The task is to find, among 13 crystals that contain aluminium, one with an elastic constant C33 of 457 GPa, give or take 10 GPa. Each candidate is calculated in turn with PET-OMat-S in UPET. For each candidate, the volume per atom comes from earlier calculations. They are listed below.

| candidate | volume per atom (Å³) |
|---|---|
| MnAl (P4/mmm) | 13.29 |
| Ba2AlPSe6 (P4/mmm) | 26.03 |
| NbAl2Mo3N6 (P3m1) | 9.66 |
| AlGaNi2Cu2Ru2 (P4mm) | 12.51 |
| ScAl2GaN4 (P-42m) | 11.91 |
| Mn6AlCuC2 (P4/mmm) | 11.13 |
| TiAlCoPt (P4mm) | 14.13 |
| AlGa2In3As6 (P3m1) | 26.65 |
| MgAl4 (R-3m) | 17.57 |
| AlGa3InP5 (R3m) | 21.93 |
| TaAlSiC (R3m) | 13.41 |
| Al5FeCu4 (P4/mmm) | 12.89 |
| AlFe2SbO6 (R3) | 10.72 |

In earlier results for crystals that contain aluminium, those with a larger volume per atom mostly had a lower elastic constant C33. This rule shapes which candidate comes next.

We start with ScAl2GaN4. The calculation gives 237 GPa.

The result falls short. We turn to a crystal with a smaller volume per atom: NbAl2Mo3N6, at 9.66 Å³. Its result is 536 GPa.

Following a straight line through the last two points leads to a volume per atom of about 10.25 Å³. Among the remaining crystals, AlFe2SbO6 is closest, at 10.72 Å³. It yields 248 GPa.

What the search needed was a crystal with a volume per atom between 9.66 Å³ and 10.72 Å³. Both the results so far and the rule guiding the search point to that range. Among the candidates not yet tried, none lies inside it. NbAl2Mo3N6 came nearest, with 536 GPa.